## Searching crystals of four elements for a target volume per atom

Which of 12 crystals of four elements has a volume per atom of 9.653 Å³, within 0.600 Å³? We calculated the volume per atom with SevenNet-l3i5 in SevenNet, one candidate at a time.

Below, the candidates are listed with their known mean atomic mass.

| candidate | structure | mean atomic mass (u) |
|---|---|---|
| Gd2TiAlO6 | Fm-3m | 49 |
| ZrHfFe2Si2 | P-62m | 73 |
| Y4MgScRh2 | R-3m | 79 |
| YCoNi3B | C222 | 56 |
| BaMoP2O8 | C2/m | 35 |
| LaLuMgGe2 | Cmmm | 97 |
| In3BiAs3P | Amm2 | 101 |
| ScTiBi2O6 | R3 | 61 |
| HfTi2V2N5 | R3m | 45 |
| TaPb2BiO6 | I4/m | 90 |
| TiAl2GaO6 | R3 | 27 |
| Zn4GaInO7 | P6_3/mmc | 43 |

The choice of candidates followed a trend from earlier results for crystals of four elements. In these, the mean atomic mass and the volume per atom mostly rise together. For Y4MgScRh2, the first candidate, the volume per atom is 23.448 Å³. The result exceeds the target. TiAl2GaO6, with its lower mean atomic mass of 27 u, gives 9.608 Å³. Its value matches 9.653 Å³ within the tolerance, so this crystal is the one we looked for.